Calculations with PET-OMat-S, run in UPET, can tell us at which biaxial strain in the (001) plane the density of In2AsP (P-4m2) comes to 4.900 g/cm³, within a tolerance of 0.005 g/cm³. Only the following settings can be computed: 0, +0.75, +1.5 and +2.25 %.

A first calculation at 0 % yields 4.971 g/cm³.

It is known that stretching a crystal usually lowers its density. Because the result obtained so far is too high, the next run uses +0.75 %, and it yields 4.936 g/cm³.

If the result changed in a straight line, the target would lie at about +1.52 %. The run at +1.5 %, the nearest available setting, gives 4.903 g/cm³.

This is close enough to the target of 4.900 g/cm³, so the search stops after three runs.